Among 8 crystals of two elements, which one reaches a band gap of 0.881 eV, within 0.100 eV? Candidates are calculated one by one with SG4 in VASP. All calculations start from structures already relaxed with r2SCAN+D3(BJ).

Each candidate's mean atomic mass is already available and listed here.

| candidate | mean atomic mass (u) |
|---|---|
| CS2 (Pbcn) | 25.38 |
| CO2 (Pbcn) | 14.67 |
| PtS2 (CdI2 type) | 86.40 |
| PtTe (R-3m) | 161.34 |
| PtSe (R-3m) | 137.03 |
| ZrS2 (CdI2 type) | 51.78 |
| Se2C (Pbcn) | 56.65 |
| Te2C (Pbcn) | 89.07 |

The choice is guided by a trend seen in earlier results for crystals of two elements: a higher mean atomic mass mostly goes with a smaller band gap. A first run on PtTe yields 0.000 eV. With the last result too low, PtSe follows (mean atomic mass 137.03 u, which is lower), and it gives 0.000 eV. To bring the value up, Te2C is next, as its mean atomic mass is lower (89.07 u). The result is 0.833 eV. This crystal matches 0.881 eV within tolerance, which ends the search.